Target density of MgTe (NiAs type): scan over biaxial strain in the (10-10) plane

We searched for the biaxial strain in the (10-10) plane that brought the density of MgTe (NiAs type) to 4.786 g/cm³, within 0.010 g/cm³, using PBEsol calculations in VASP. Only the settings -2, -1, 0, +1 and +2 % were accessible to the calculations.

The first run, at -2 %, gave 5.012 g/cm³. The value at that point was too high. Since stretching a crystal usually lowers its density, the next run used 0 %, which gave 4.894 g/cm³.

A linear estimate from the last two runs put the target at about +1.8 %, so we ran at +2 %, the closest setting available. It gave 4.781 g/cm³. With this result inside the tolerance, the search was complete after three runs.